At which biaxial strain in the (001) plane does the in-plane stress of KLaTiO4 (P4/nmm) come to −1.554 GPa, within 0.300 GPa? This is answered by PBEsol calculations carried out in VASP 6.6.1. Only -1.6, -0.8, +0.8 and +1.6 % are supported as settings for new runs.

The calculation at +0.8 % yields 1.338 GPa. It is known that more stretching needs more tensile stress. With the current value too high, −0.8 % was therefore chosen next, and −1.379 GPa was obtained. The result at −0.8 %, −1.379 GPa, meets the target of −1.554 GPa. Two runs were needed in total.